### Finding the pressure that gives ZrHfMo4 (F-43m) the right lattice parameter a

Calculations with r2SCAN+D3(BJ)-ATM+SOC in the unnamed code are used to track down the pressure at which the lattice parameter a of ZrHfMo4 (F-43m) comes to 7.387 Å, allowing a margin of 0.008 Å. Because runs can only be performed at 0, 5, 10 and 15 GPa, the question comes down to choosing among these settings.

The first run, at 0 GPa, gives 7.553 Å.

So far the result is too high. Physics offers a guide here: pressure usually shortens the lattice parameters. Following that hint, the next run uses 10 GPa and yields 7.440 Å.

Fitting a straight line to the last two points puts the target near 14.7 GPa. At 15 GPa, the nearest setting available, the result is 7.391 Å.

The result sits close enough to the target to count as a hit, and the search finishes after three runs.

For reference, all of these runs are collected here in the sequence in which they were made.

```
pressure (GPa),a (Å)
0,7.553
10,7.440
15,7.391
```